The task: among 16 crystals of space group R-3, find one with a minimum direct gap of 2.16 eV, within 0.10 eV. Each candidate takes a WC calculation in GPAW, run one after another. Before these calculations, the structures had been relaxed with a different method, PBEsol.

Each candidate's mean atomic mass is already available:

```
candidate,mean atomic mass (u)
C,12.0
Ba2TaBiO6,76.1
Ba2SrTeO6,58.6
ScAlGa2O6,30.7
Ba2LaSbO6,63.1
Li8ZrO6,16.2
Mg3FeS8,32.1
CaMgC2O6,18.4
LaMg2SbO6,40.5
MgTiBi2O6,58.6
LaCd2SbO6,58.1
MgSnO3,38.2
Y2ScAlO6,34.6
LaZn2SbO6,48.7
Li8PbO6,23.9
CdPtF6,52.7
```

We can use a trend from earlier results: in crystals of space group R-3, a higher mean atomic mass usually comes with a smaller minimum direct gap.

We start with LaCd2SbO6. Its minimum direct gap comes out as 1.97 eV. This lies below the target. A crystal with a lower mean atomic mass comes next, namely CdPtF6 (52.7 u), and the result is 2.20 eV. That matches 2.16 eV closely enough, and we have found our crystal.